The aim is to find the pressure at which the lattice parameter a of K2MgCrF6 (I4/mmm) equals 5.582 Å to within 0.009 Å. Calculations were performed with CHGNet 0.3.0 in the chgnet package. Within this data set, the setting takes the values 0, 2.5, 5 and 10 GPa only.

Starting at 0 GPa, the calculation gives 5.768 Å.

Because pressure usually shortens the lattice parameters and the present value is too high, setting 2.5 GPa was taken next. It gave 5.716 Å.

Drawing a straight line through the last two points places the target at about 8.9 GPa. The run at 10 GPa, the nearest available setting, gives 5.580 Å.

The result agrees with the target of 5.582 Å within the tolerance, so no further runs were made.